This section follows a search for the strain along [001] under uniaxial stress at which the volume per atom of Ba8Bi4NF (C2/m) equals 36.253 Å³ within 0.020 Å³, using LDA in Quantum ESPRESSO. The calculations can only be run at the following settings: -0.5, 0, +0.5 and +1 %.

Our first run is at −0.5 %. It gives 35.943 Å³.
Our current result is too low. We know from physics that stretching a crystal usually gives it more volume. This points to 0 % as the next setting, and the calculation gives 36.048 Å³.
Drawing a straight line through the last two results, we expect the target near +0.98 %. We run the closest available setting, +1 %, and obtain 36.259 Å³.
The search ends here after three runs. At +1 % the value is 36.259 Å³, which meets the target.